To find which of 11 crystals of three elements has a volume per atom of 25.4 Å³ within 0.7 Å³, I calculated the candidates one by one with revPBE in VASP 6.6.1. The mean atomic mass of each candidate is already known and is listed in the following table.

| candidate | structure | mean atomic mass (u) |
|---|---|---|
| NaBe2Se2 | P-6m2 | 40 |
| TaSbSe | P4/mmm | 127 |
| HfSiO4 | I4_1/amd | 45 |
| BaZrO3 | cubic perovskite | 55 |
| BaNi2P2 | I4/mmm | 63 |
| CaSi2Sb2 | P-3m1 | 68 |
| CsSnI3 | R3m | 126 |
| LiTaO3 | R3c | 47 |
| CaCuBr | P4/nmm | 61 |
| KFeF3 | cubic perovskite | 30 |
| Li2FeS2 | P-3m1 | 27 |

For crystals of three elements, earlier calculations show that the volume per atom mostly rises with the mean atomic mass: a higher mean atomic mass usually comes with a larger volume per atom. This guided my choice.

1. Starting with LiTaO3, I obtain 11.1 Å³.
2. Since the result falls short of the target, the next candidate has a higher mean atomic mass. I took CaSi2Sb2 (68 u) and obtained 25.8 Å³.

That is within the tolerance of the target, and I stopped the search at this crystal.